Target: a minimum direct gap of 2.39 eV for SnSiO4 (C2), within 0.01 eV. Setting to vary: biaxial strain in the (010) plane. Each value is calculated with PBE in VASP. The setting is limited to a fixed set. It can take -2.4, -1.2, 0, +1.2 and +2.4 %, and nothing in between.

The search begins at 0 %, where the value is 2.45 eV. This is too high. One run does not show which way to go. So a second run is made at −2.4 %. It gives 2.56 eV. A straight line through the last two runs reaches the target at about +1.3 %. The nearest available setting is +1.2 %. It gives 2.39 eV. That is close enough to 2.39 eV. We stop here.